Locating a crystal with a set surface energy among films with (11-20) faces

This report covers a search among 14 films with (11-20) faces for a surface energy of 2.5 J/m² within 0.1 J/m². Each candidate is calculated separately with PET-OMAD-S in UPET. For each candidate, the mean nearest-neighbour distance from earlier calculations is as follows.

```
candidate,crystal structure,film,mean nearest-neighbour distance (Å)
SnPbO2(11-20),R3m,3.8 Å,2.1425
MgCN2(11-20),P6_3/mmc,6.5 Å,1.4432
ZnAlSbTe(11-20),R3m,6.5 Å,2.6115
ZnHgTeSe(11-20),R3m,8.8 Å,2.5313
ZrTiN2(11-20),R-3m,6.3 Å,2.0322
Zn2CdSe3(11-20),P3m1,6.2 Å,2.4296
In2SbN(11-20),R3m,7.8 Å,2.3178
MgZn4Te5(11-20),R3m,8.8 Å,2.6065
ZnGeO3(11-20),R3c,7.5 Å,1.8411
CdSnTe2(11-20),R-3m,4.4 Å,2.8213
CdGeN2(11-20),P3m1,9.8 Å,1.9078
SiPbC2(11-20),R3m,5.1 Å,1.8568
ZrHfN2(11-20),P-6m2,4.8 Å,2.0864
MgCd3Te2S2(11-20),R3m,10.8 Å,2.5734
```

Earlier results for films with (11-20) faces show that those with a larger mean nearest-neighbour distance mostly have a lower surface energy. This guides the choice of candidates.

1. The first candidate is ZrTiN2(11-20). Its surface energy comes out as 2.9 J/m².
2. Since the result is above target, In2SbN(11-20) is chosen for its larger mean nearest-neighbour distance of 2.3178 Å. It gives 0.2 J/m².
3. Fitting a straight line to the last two results gives a mean nearest-neighbour distance near 2.0745 Å. ZrHfN2(11-20), with 2.0864 Å, is closest among those left and returns 2.5 J/m².

This is the crystal that was looked for, and the search ends.